# The pressure at which Nb (bcc) reaches a target mean nearest-neighbour distance

The aim is to find the pressure that gives Nb (bcc) a mean nearest-neighbour distance of 2.8196 Å, to within 0.0030 Å. We run calculations with MEAM in LAMMPS to find it. The runs are limited to 0, 4, 8 and 12 GPa.

At 0 GPa, the first run gives 2.8600 Å.

It is known that pressure usually brings the atoms closer together. The current value is too high, so the next setting was 4 GPa. This run gave 2.8391 Å.

A linear estimate from the last two runs gives about 7.7 GPa. The closest setting we have is 8 GPa. The run there gives 2.8200 Å.

That is close enough to the target of 2.8196 Å. The search stops here.

Every run from the steps above appears in the table below, with the first run at the top.

```
pressure (GPa),mean nearest-neighbour distance (Å)
0,2.8600
4,2.8391
8,2.8200
```